Which of 11 crystals of three elements has an effective hole mass of 1.5 mₑ, within 0.1 mₑ? We calculate the effective hole mass for one candidate at a time with PBE in CP2K 2026.2.

Known values of the minimum direct gap from earlier calculations are given for all candidates in the table below.

```
candidate         structure  minimum direct gap (eV)
ScInN2                P-4m2                    1.813
AlInP2               Pmn2_1                    1.428
TiSiO4               I4_1md                    1.524
SrHfS3     cubic perovskite                    1.275
Ca3Sc2N4               C2/c                    2.432
NbAg3O4                C2/c                    1.435
ZnGeO2               Pmn2_1                    1.982
Al3InO6                  Cm                    1.480
LuNiP          half-Heusler                    1.097
Mg5Te3Se2               R3m                    1.713
MgV2O6                 C2/m                    2.645
```

The search is guided by earlier results for crystals of three elements: where the minimum direct gap is larger, the effective hole mass is mostly larger too.

1. First we calculate ScInN2: the effective hole mass is 1.1 mₑ.
2. The value is too low. ZnGeO2, with a larger minimum direct gap of 1.982 eV, comes next and gives 1.3 mₑ.
3. We need a higher value and therefore a larger minimum direct gap. The next candidate, Ca3Sc2N4 (2.432 eV), yields 1.5 mₑ.

This is the crystal the search was looking for.